This search looks for the biaxial strain in the (111) plane at which the in-plane stress of GaCo (CsCl type) comes to -5.13 GPa, within 0.50 GPa. Each run uses PET-OMat-S in UPET 0.3.1. Only the values -1.5, -0.75, +0.75 and +1.5 % can be sampled in the calculations.

The first run, at -0.75 %, gives -2.61 GPa. The last value was too high. It is known that more stretching needs more tensile stress. This points to -1.5 % as the next setting. The run gave -5.33 GPa. This value is close enough to the target. The search is complete after two runs. By interpolation, the value would be exactly -5.13 GPa at about -1.445 %.